# Determination of the pressure that yields a prescribed Fermi velocity in W (bcc)

For W (bcc), the pressure giving a Fermi velocity of 8.353 ×10⁵ m/s within 0.010 ×10⁵ m/s is searched for, using PBEsol as implemented in Quantum ESPRESSO. The settings considered here are restricted to 0, 2, 4 and 8 GPa.

At 2 GPa, a value of 8.299 ×10⁵ m/s is obtained.

This value is too low, and a single run does not show in which direction to proceed, so a second run is made at 8 GPa. It gives 8.441 ×10⁵ m/s.

A straight line through the last two runs reaches the target at about 4.3 GPa. The nearest available setting, 4 GPa, gives 8.348 ×10⁵ m/s.

This lies within the tolerance, and the search was concluded after three runs.